Calculations with SevenNet-0 in SevenNet 0.13.0 determine the strain along [001] under uniaxial stress at which the volume per atom of SiO2 (P4_12_12) comes to 15.357 Å³, within 0.010 Å³. Calculations are available only at -1.5, -1, -0.5 and 0 %.

At -1.5 %, the first result is 15.103 Å³. The value so far is too low. Since stretching a crystal usually gives it more volume, the next setting is -0.5 %, which gives 15.274 Å³.

A linear estimate from the last two runs puts the target near -0.01 %. The closest setting available is 0 %, which gives 15.362 Å³. The result is within the tolerance, so the search stops here, after three runs.